My question here is simple: what biaxial strain in the (001) plane brings the mean nearest-neighbour distance of Si3Ge (Cm) to 2.3489 Å, give or take 0.0020 Å? To find out, I ran PET-OMAD-S calculations in UPET. I could only run the calculations at -3, -2, -1 and 0 %, so the answer has to come from those settings.

At 0 %, the result is 2.3611 Å.

So far the value was too high. It is well established that stretching a crystal usually moves its atoms apart, so the next setting to try was -1 %, and it gave 2.3489 Å. That meets the target: at -1 %, the value is 2.3489 Å, after two runs in total.